We looked for the thickness of a film with (110) faces that brings the ionisation energy of GaAs (zinc blende) to 5.199 eV (tolerance 0.007 eV), calculating with r2SCAN in GPAW 26.7.0. All structures were relaxed with PBE before these calculations. The settings open to us are limited to 4.1, 8.1, 12.2 and 16.3 Å.

A first calculation at 4.1 Å yields 5.522 eV.
Starting from an extreme setting gave a value above the target. That leaves only the settings on one side, and 12.2 Å comes next, at 5.203 eV.
That falls within the tolerance, which ends the search after two runs.